The target is a band gap of 2.331 eV within 0.100 eV. Candidates are 12 crystals that contain yttrium, calculated successively with PBE in GPAW. Before these calculations, each structure was relaxed with PBEsol. Known values of mean atomic mass for all candidates are given below.

```
candidate          mean atomic mass (u)
Y2AlGaN4 (P2/m)                      41
YGaO3 (C2/m)                         41
YNbO4 (C2/c)                         41
LaY2NbO7 (Cmcm)                      47
KYHg2Cl8 (Cm)                        68
YSc2Ga3N6 (C2/m)                     39
CsY2CuS4 (Cmcm)                      63
YAlGa2O6 (R3)                        35
Y2AlSi2Sn (C2/m)                     63
Na3YCl6 (R-3)                        37
KYS2 (R-3m)                          48
LuYSc2O6 (P4/mmm)                    45
```

For crystals that contain yttrium, earlier results link a higher mean atomic mass mostly to a smaller band gap. This guides the selection. LaY2NbO7 is tried first, with a band gap of 3.044 eV. The value is too high. KYS2, with a higher mean atomic mass (48 u), gives 2.296 eV. This crystal meets the target of 2.331 eV, ending the search after two runs.